At which thickness of a film with (001) faces does CoSi (P2_13) reach a work function of 4.638 eV, within 0.006 eV? We answer this with PBEsol calculations in VASP 6.6.1. Only the settings 4.4, 6.6, 8.8 and 11 Å are available for runs.

We start at 8.8 Å and obtain 4.581 eV.

That is too low, and one run does not show which way to go, so a second run follows at 6.6 Å. It gives 4.634 eV.

The target of 4.638 eV is thus met within the tolerance after two runs.